**Worked example: the strain along [010] under uniaxial stress at which Ti2S3O (Amm2) reaches a given volume per atom**

Here the strain along [010] under uniaxial stress is varied until the volume per atom of Ti2S3O (Amm2) lies within 0.02 Å³ of 17.21 Å³. Every run uses PET-OMat-S and the program UPET. We are restricted to the settings -1.6, -0.8, 0, +0.8 and +1.6 %, since runs are possible at these and at no others.

Starting at −0.8 %, the result is 16.93 Å³. It is known that stretching a crystal usually gives it more volume. With the present result too low, that points us towards +0.8 %, and the calculation there gives 17.11 Å³. The straight line through the last pair of points crosses the target at about +1.69 %, so the next run is at +1.6 %, the nearest setting. It yields 17.21 Å³. We are within the tolerance, so the search is complete.